## Candidates from crystals that contain germanium with a prescribed formation energy

We sought, among 13 crystals that contain germanium, a crystal with a formation energy of -0.5734 eV/atom, within 0.1000 eV/atom. The formation energy was calculated for one candidate at a time with PBEsol in GPAW.

The table below gives the volume per atom of each candidate, taken from earlier calculations.

```
candidate    structure  volume per atom (Å³)
Co3Mo3SiGe2        P-6                  12.9
SiGeSn3             Pm                  29.1
TiSiGe2O8         Pmmn                   9.3
Si8Ge3Sn          P3m1                  21.8
ZrHfGe2O8          I-4                  10.4
Si4Ge3Pb2C3       P3m1                  18.3
LaFePdGe2         F222                  18.2
ZnGeO3            C2/m                  11.2
GeO2              Pccn                  16.4
ZrTiSiGe          Pmmm                  16.5
Fe2CoGe          F-43m                  11.3
Ge3Te2S         I4/mmm                  23.5
Ni3PtGe4            R3                  13.5
```

Previous results for crystals that contain germanium show a general tendency for the formation energy to be higher when the volume per atom is larger, and candidates were chosen with this in mind. The first calculation, for Si8Ge3Sn, yields a formation energy of 0.0735 eV/atom. The value lies above the target. The next candidate, LaFePdGe2, has a smaller volume per atom of 18.2 Å³ and yields -0.6726 eV/atom. This crystal meets the requirement, and no further candidates were examined.